### Finding a crystal with a given band gap among crystals with the zinc-blende structure

Exercise: which of 8 crystals with the zinc-blende structure has a band gap of 0.92 eV, within 0.07 eV? The band gap is calculated with PBE+SOC in the unnamed plane-wave code, one candidate at a time. The table lists the known mean atomic mass of each candidate.

```
candidate  mean atomic mass (u)
ZnTe                      96.49
BeTe                      68.31
BAs                       42.87
SrO                       51.81
InN                       64.41
AlSb                      74.37
GaSb                      95.74
CdS                       72.23
```

Earlier results for crystals with the zinc-blende structure show that those with a higher mean atomic mass mostly have a smaller band gap. We use this to choose the next candidate. The search begins with SrO, which gives 2.48 eV. Too high. We move to a higher mean atomic mass and choose GaSb (95.74 u). This gives 0.00 eV. Draw a straight line through the last two points. It meets the target near a mean atomic mass of 79.44 u. The closest remaining candidate is AlSb (74.37 u). The result is 1.00 eV. The results so far and the search rule place the wanted mean atomic mass between 74.37 u and 95.74 u. None of the untried candidates has a mean atomic mass in that range. The closest result was that of AlSb, at 1.00 eV. The search ends here after three runs.